Which of the crystals that contain platinum reaches a target density of states near the Fermi level

The question is which of 8 crystals that contain platinum has a density of states near the Fermi level of 1.233 states/eV per atom, within 0.050 states/eV per atom. To answer it, the density of states near the Fermi level is calculated with revPBE in SIESTA, one candidate after the other.

Earlier calculations give the mean nearest-neighbour distance for every candidate, as shown in the table.

\begin{tabular}{lrr}
\hline
candidate & structure & mean nearest-neighbour distance (Å) \\
\hline
LuNiPtSi2 & I4mm & 2.483 \\
Ni2AuPtSi4 & Pm & 2.395 \\
TiPt & CsCl type & 2.770 \\
Co2Pt2Si3Ge & Pm & 2.385 \\
NiPdPt2Si4 & Pm & 2.410 \\
PdPt & I4\_1/amd & 2.798 \\
AlNiAgPt & F-43m & 2.684 \\
NiPt & R-3m & 2.659 \\
\hline
\end{tabular}

Within crystals that contain platinum, those with a larger mean nearest-neighbour distance have mostly shown a higher density of states near the Fermi level in earlier results, and this guides the search.

First in line is AlNiAgPt, with a calculated value of 0.546 states/eV per atom. The result lies below the target. The next candidate therefore has a larger mean nearest-neighbour distance: PdPt, at 2.798 Å, which gives 2.041 states/eV per atom. A linear estimate from the last two results places the target near a mean nearest-neighbour distance of 2.736 Å. The closest remaining candidate is TiPt (2.770 Å), which yields 1.467 states/eV per atom. No match was found. The expected mean nearest-neighbour distance lies between 2.684 Å and 2.770 Å, based on the results collected and on the rule that steered the search. None of the candidates not yet tried falls inside this interval. The one that came closest was TiPt, with 1.467 states/eV per atom.